# Locating the strain along [001] under uniaxial stress at which WGe2 (I4/mmm) attains a prescribed transverse strain

The question here is at which strain along [001] under uniaxial stress the transverse strain of WGe2 (I4/mmm) reaches 0.33 %, within 0.03 %, and calculations with PBEsol in GPAW are used to answer it. At our disposal are runs at the settings -1.5, -0.75, +0.75 and +1.5 % and at no others, and it is within this set that the answer has to be found.

At +0.75 %, the starting point, the result is −0.15 %.

It is known that a crystal that is stretched in one direction usually shrinks across it. With the current value too low, this fixes the side on which the search must continue, and the run with −1.5 % returned 0.31 %. That is close enough to 0.33 %, so no further run is needed.